The task is to determine the pressure that brings the volume per atom of ZrNCl (R-3m) to 16.7 Å³ within 0.1 Å³. All runs use SevenNet-0+D3(BJ) in SevenNet. Runs are available only at the following settings: 0, 1.5, 3 and 4.5 GPa.

The first run, at 1.5 GPa, gives 17.0 Å³.
Pressure lowers the volume per atom. With the value too high, this points to 4.5 GPa as the next setting. Result: 16.3 Å³.
Drawing a straight line through the last two points puts the target near 2.8 GPa. The run at 3 GPa, the closest available setting, gives 16.6 Å³.
This is within tolerance of the target, and the search ends.